# Locating the biaxial strain in the (0001) plane that yields a desired Fermi velocity for Cr2SbTe (P-6m2)

We determine the biaxial strain in the (0001) plane at which Cr2SbTe (P-6m2) attains a Fermi velocity of 4.43 ×10⁵ m/s to within 0.02 ×10⁵ m/s, using r2SCAN in VASP. No setting other than -2.4, -1.2, 0, +1.2 and +2.4 % can be sampled.

We start at 0 % and obtain 4.55 ×10⁵ m/s. The value is too high. To learn which way to move, a second run at +2.4 % is made, giving 4.70 ×10⁵ m/s. From a straight line through the last two runs, the target lies near -1.9 %. Running at the nearest setting, -2.4 %, yields 4.30 ×10⁵ m/s. The last two results, joined by a straight line, meet the target at roughly -0.8 %. At -1.2 %, the nearest setting, the calculation yields 4.43 ×10⁵ m/s. This lies within the tolerance, and the search ends after four runs.